Among 12 films that contain nitrogen, we look for one whose band gap comes to 1.06 eV, with a tolerance of 0.20 eV. We compute the band gap candidate by candidate, using r2SCAN+rVV10 in the unnamed code.

Each candidate's mean nearest-neighbour distance is known from earlier calculations. The values are as follows.

| candidate | crystal structure | film | mean nearest-neighbour distance (Å) |
|---|---|---|---|
| ZrHfTiN3(010) | Imm2 | 4.5 Å | 2.144 |
| NbN(10-10) | NiAs type | 7.8 Å | 2.153 |
| YScIn2N4(11-20) | – | 7 Å, Y at the surface | 2.105 |
| SiGeN2O(010) | Cm | 4.5 Å | 1.674 |
| V8N(100) | P4_2/mnm | 12.9 Å | 2.196 |
| ZrZnN2(11-20) | P3m1 | 4.9 Å | 1.930 |
| MgSc2N(10-10) | P6_3/mmc | 13.9 Å | 2.414 |
| MgCN2(11-20) | P6_3/mmc | 6.5 Å | 1.438 |
| KCSN(010) | Pbcm | 16.4 Å | 1.712 |
| LaY4N5(11-20) | R-3m | 7.0 Å | 2.235 |
| ZrTi5N6(100) | C2/m | 12.8 Å | 2.086 |
| ZnMoN2(11-20) | P6_3/mmc | 4.3 Å | 1.886 |

To choose the next candidate, I rely on earlier results for films that contain nitrogen: those with a larger mean nearest-neighbour distance mostly have a smaller band gap. The search opens with ZrZnN2(11-20), which gives 2.00 eV. This is above the target, so we pick a crystal with a larger mean nearest-neighbour distance next: YScIn2N4(11-20), with a mean nearest-neighbour distance of 2.105 Å. It gives 1.46 eV. From a linear estimate based on the last two results, we expect the target near a mean nearest-neighbour distance of 2.235 Å. The nearest remaining candidate is LaY4N5(11-20), at 2.235 Å, which yields 1.13 eV. That is close enough to 1.06 eV, and the search ends with this crystal.